## A search for a given electronic permittivity among crystals that contain fluorine

Which of 9 crystals that contain fluorine has an electronic permittivity of 2.267, within 0.020? The electronic permittivity is calculated with PBEsol in VASP 6.6.1, one candidate at a time. Before these calculations, the structures had been relaxed with another method, PBE.

Known from earlier calculations, the band gap of each candidate is given in the following table.

\begin{tabular}{lr}
\hline
candidate & band gap (eV) \\
\hline
BeF2 (P3\_121) & 8.2 \\
BaSr3F8 (Pm-3m) & 6.3 \\
RbMgF3 (cubic perovskite) & 6.7 \\
Sr3CdF8 (Pm-3m) & 4.6 \\
CdF2 (rutile) & 2.7 \\
Rb2CaMgF6 (Fm-3m) & 6.6 \\
K2SiF6 (Fm-3m) & 7.1 \\
SrCa2F6 (I4/mmm) & 6.7 \\
MgF2 (rutile) & 6.6 \\
\hline
\end{tabular}

Earlier results for crystals that contain fluorine show that those with a larger band gap mostly have a lower electronic permittivity, and this guides the choice.

1. Starting with Sr3CdF8, the result is 2.388.
2. The result is too high, so the search moves to a larger band gap. For BaSr3F8, with 6.3 eV, the value is 2.279.

Since the result lies within the tolerance, the search is over and this crystal is the one sought.